At which strain along [1-100] under uniaxial stress does the volume per atom of InN (wurtzite) reach 16.19 Å³, within 0.01 Å³? Calculations with PET-OMat-S in UPET answer this. Calculations are available only at the following settings: -1.5, 0, +1.5 and +3 %.

Starting at 0 %, the run gives 16.09 Å³. So far the result is too low. It is known that stretching a crystal usually gives it more volume. The search therefore continues with +3 % and obtains 16.29 Å³. A straight line through the last two runs reaches the target at about +1.5 %. The nearest available setting is +1.5 %, which gives 16.19 Å³. Here the result meets the tolerance, and the search ends.